Which of 11 crystals of space group P2/m has an effective hole mass of 0.526 mₑ, within 0.030 mₑ? We calculated the effective hole mass with GLLB-SC in GPAW, one candidate at a time. The structures entering these calculations had been optimized with PBE+D3(BJ). The band gap of each candidate, known from earlier calculations, is listed in the following table.

<table>
<tr><th>candidate</th><th>band gap (eV)</th></tr>
<tr><td>Hf3PtS8</td><td>1.6</td></tr>
<tr><td>Hf3SnS8</td><td>1.2</td></tr>
<tr><td>ZrHfSe2S2</td><td>1.0</td></tr>
<tr><td>TiPtS4</td><td>0.7</td></tr>
<tr><td>Ga4TeSe2S</td><td>1.4</td></tr>
<tr><td>ScAgBr4</td><td>3.2</td></tr>
<tr><td>ZrHf3S8</td><td>1.7</td></tr>
<tr><td>WMoTeSe3</td><td>1.1</td></tr>
<tr><td>W2SeS3</td><td>1.3</td></tr>
<tr><td>CaMgCl4</td><td>8.8</td></tr>
<tr><td>SnPbI4</td><td>3.1</td></tr>
</table>

Among crystals of space group P2/m, a larger band gap has mostly been found together with a larger effective hole mass in earlier results, and the selection of candidates was guided accordingly.

1. We began with WMoTeSe3, for which the effective hole mass is 1.132 mₑ.
2. The value lies above the target. The next candidate, TiPtS4, has a smaller band gap of 0.7 eV and gives 0.494 mₑ.
3. Since the result is too low, ZrHfSe2S2, whose band gap is larger at 1.0 eV, was calculated next, giving 0.533 mₑ.

As this value matches the target within the tolerance, the search ends with this crystal, after three runs in total.